Calculations at the PBE level in Quantum ESPRESSO 7.5 are used here to find, one by one, which of 12 crystals that contain magnesium has a minimum direct gap of 4.45 eV, within 0.20 eV. Earlier calculations already provide volume per atom for all candidates, summarised in this table.

| candidate | volume per atom (Å³) |
|---|---|
| MgZnGa4O8 (F-43m) | 10.774 |
| La4MgHgSe8 (I-4) | 26.683 |
| LiMgAs (half-Heusler) | 19.942 |
| La2MgTiO6 (R-3) | 12.412 |
| Mg3Cd4Te6Se (R3m) | 34.594 |
| Mg2Zn3Hg3S8 (P3m1) | 23.328 |
| MgH2 (rutile) | 10.232 |
| MgCdC2O6 (R-3) | 10.740 |
| MgZnO2 (Cmmm) | 12.783 |
| MgZnCd2O4 (P3m1) | 14.552 |
| MgGa2O4 (spinel) | 10.746 |
| MgCdGe2O6 (R3) | 10.924 |

Guiding the choice is a rule from earlier results for crystals that contain magnesium: as volume per atom rises, minimum direct gap mostly falls. The search begins with Mg2Zn3Hg3S8, which gives 0.39 eV. Too low. Next is MgH2, whose volume per atom of 10.232 Å³ is smaller, with a result of 4.56 eV. With this result the crystal that was looked for has been found.